The task: find which of 11 crystals of four elements reaches a mean nearest-neighbour distance of 2.01 Å, within 0.03 Å, calculating one candidate at a time with r2SCAN+rVV10 in the unnamed code.

For all candidates the mean atomic mass is known beforehand:

| candidate | mean atomic mass (u) |
|---|---|
| ZrHf2CN2 (Imm2) | 81 |
| GeBiSb3Te7 (P3m1) | 128 |
| LaPbPI2 (P-6m2) | 126 |
| ZrTaNbRu3 (P4mm) | 111 |
| TaNbRu3W (P4mm) | 127 |
| Sc3SbTe3Se3 (Pm) | 88 |
| MgZn3Cd2O6 (R3) | 45 |
| Pb4Te2SeS (Pm) | 149 |
| TiTaMo2S8 (Pmm2) | 56 |
| PtIr3Si3Ge (Pm) | 116 |
| Al4SbAsP2 (R3m) | 46 |

Among crystals of four elements, a higher mean atomic mass mostly goes with a larger mean nearest-neighbour distance, according to earlier results. The search uses this.

The first result, for GeBiSb3Te7, is 3.02 Å. This is above the target. A candidate with a lower mean atomic mass should help, and MgZn3Cd2O6 has one, at 45 u. Its result is 1.99 Å. Being close enough to 2.01 Å, this crystal ends the search.